We searched 16 crystals that contain indium for one with a band gap of 1.596 eV, within 0.100 eV, computing the band gap of each candidate in turn with r2SCAN in GPAW. The geometries used here come from earlier relaxations with LDA. The mean atomic mass, already known for every candidate, is listed below.

| candidate | structure | mean atomic mass (u) |
|---|---|---|
| ScAlGaInO6 | R3 | 35.2 |
| ScInO3 | P6_3/mmc | 41.6 |
| Al5InPN5 | P3m1 | 29.2 |
| InAgAuPd | F-43m | 131.5 |
| ScGaIn2O6 | R3 | 44.0 |
| Ga5InSb3As3 | P3m1 | 87.8 |
| GaInN2 | P-4m2 | 53.1 |
| InP | wurtzite | 72.9 |
| In2AsP | P-4m2 | 83.9 |
| GaInN2 | Pmn2_1 | 53.1 |
| GaInP2 | Pmn2_1 | 61.6 |
| InAlN2 | R3m | 42.5 |
| Y3AlGaIn3N8 | Cm | 51.2 |
| Al3In3As5P | P3m1 | 69.2 |
| GaInO3 | R32 | 46.5 |
| AlGaIn4N6 | P3m1 | 53.3 |

Among crystals that contain indium, a higher mean atomic mass has mostly gone with a smaller band gap in earlier results, and this guides which candidate to try. The search began with AlGaIn4N6, with a result of 0.695 eV. This is too low, so we turned to a crystal with a lower mean atomic mass: ScAlGaInO6, whose mean atomic mass is 35.2 u, gives 4.057 eV. The last two results, taken on a straight line, call for a mean atomic mass near 48.4 u, and the best match remaining, GaInO3 with 46.5 u, gives 2.498 eV. Since the result is too high, we chose GaInN2 (P-4m2), whose mean atomic mass is higher at 53.1 u, and obtained 0.821 eV. A linear estimate from the last two results points to a mean atomic mass of about 50.0 u. Among those left, Y3AlGaIn3N8 (51.2 u) is closest, with a result of 1.621 eV. With this the target of 1.596 eV is met within the tolerance, and this crystal is the answer.